Which of 9 yttrium-doped crystals has a change in volume per atom of 0.96 %, within 0.08 %? The change in volume per atom is calculated with PET-OMAD-S in UPET, one candidate at a time. Previous calculations provide the following distance to the site's neighbours for the candidates.

```
candidate	crystal structure	defect	mean distance to neighbours (Å)
W	bcc	Y-doped, cell of 32 atoms	2.8046
Cu2ZnSnS4	I-42m	Y-doped, cell of 32 atoms	2.5610
MgO	rock salt	Y-doped, cell of 54 atoms	2.2068
SnO2	P4_2/mnm	Y-doped, cell of 24 atoms	2.1980
Ga2O3	R-3c	Y-doped, cell of 40 atoms	2.2084
HfPt3	P6_3/mmc	Y-doped, cell of 32 atoms	2.8517
Sc4Zn2CuIr	R-3m	Y-doped, cell of 32 atoms	2.8988
Zr3HfS8	Pm	Y-doped, cell of 24 atoms	2.7157
Ba2CuHgO4	P4/mmm	Y-doped, cell of 32 atoms	2.4372
```

Earlier results for yttrium-doped crystals show that those with a larger distance to the site's neighbours mostly have a smaller change in volume per atom. This guides the choice of candidates. Run 1: Y-doped Ga2O3, with a change in volume per atom of 2.78 %. Above target, so the next candidate is Y-doped Cu2ZnSnS4, with a larger distance to the site's neighbours of 2.5610 Å. It gives 0.92 %. The crystal meets the criterion, so no further candidate is needed. Total: two runs.